## Adjustment of biaxial strain in the (001) plane to meet a mean nearest-neighbour distance specification for VBiTe4 (P2/m)

The task is to locate the biaxial strain in the (001) plane at which VBiTe4 (P2/m) reaches a mean nearest-neighbour distance of 2.7299 Å, with a tolerance of 0.0006 Å. Calculations were done with PBEsol in VASP. Runs are available only at -3.6, -2.4, -1.2 and 0 %.

A first calculation at 0 % returns 2.7420 Å. So far the value is too high, and stretching a crystal usually moves its atoms apart. On that basis -2.4 % is next. Outcome: 2.7334 Å. Drawing a straight line through the last two results puts the target near -3.4 %. At -3.6 %, the nearest setting available, the result is 2.7297 Å. Since this is within tolerance, the search ends after three runs.